At which share of Br replaced by Cl does the lattice parameter a of CsPbBr3 (cubic perovskite) reach 5.7190 Å, within 0.0100 Å? Calculations with r2SCAN in VASP are used to answer this. Calculations are available at 0, 16.7, 83.3 and 100 % and at no other settings.

The first run, at 0 %, gives 5.9355 Å.

The first run was placed at one end of the range of settings, and its result came out too high. Only settings on one side are left to try, so the search moves to 83.3 %, which gives 5.7139 Å.

Since this falls within the tolerance, the search is complete.

Exactly 5.7190 Å would, by interpolation, correspond to roughly 81.4 %.